For ScAlGa2N4 (P3m1), we search for the pressure that brings the mean nearest-neighbour distance to 1.9116 Å. A result within 0.0020 Å counts as a match. The method is WC, and the program is GPAW 26.7.0. Only the following settings are possible for the runs: 0, 4, 8 and 16 GPa.

The first result, at 0 GPa, is 1.9587 Å. It is known that pressure usually brings the atoms closer together. The current value is too high, so the next setting was 8 GPa. This run gave 1.9327 Å. Fitting a straight line to the last two runs, we expect the target at about 14.5 GPa. We run at 16 GPa, as close as we can get. The result is 1.9107 Å. This result is within the tolerance. The search took three runs in total.